The question addressed is at which biaxial strain in the (0001) plane the volume per atom of CrCuAsI (R3m) comes to 22.89 Å³, within 0.03 Å³. It is answered with PBE calculations in VASP. No settings other than 0, +1, +2 and +3 % can be used for runs.

A value of 23.29 Å³ results from the initial run at +2 %. Because stretching a crystal usually gives it more volume, and the value so far is too high, the search was moved to 0 %. A value of 22.87 Å³ was found. With this, 22.89 Å³ is reached within the tolerance, and no further setting is tried.